We ask at which pressure the lattice parameter a of Pd4SiGe (P-6m2) reaches 4.1811 Å, within 0.0020 Å, and answer with PBEsol calculations in Quantum ESPRESSO. Runs are available at 0, 3, 6 and 9 GPa and at no other setting, so the answer must be one of these.

We start with 0 GPa and obtain 4.2086 Å. The value so far is too high. Since pressure usually shortens the lattice parameters, we move to 3 GPa, which gives 4.1950 Å. We fit a straight line to the last two runs and read off about 6.1 GPa. The run at 6 GPa, nearest to that, gives 4.1816 Å. This is within the tolerance, so the search stops here.